The task is to find the strain along [11-20] under uniaxial stress at which Al3GaO6 (R-3) has a minimum direct gap of 4.548 eV, to within 0.010 eV. I use PBE in VASP 6.6.1 for the runs. In this workflow I am limited to the settings -1, 0, +1 and +2 %.

At 0 %, the first calculation yields 4.624 eV.
This is too high. To learn which way to move, I run a second point at +2 %, which gives 4.451 eV.
A linear estimate from the last two runs puts the target near +0.9 %, so I run at +1 %, the closest setting available. It gives 4.545 eV.
With that, the target is met and no further runs are needed.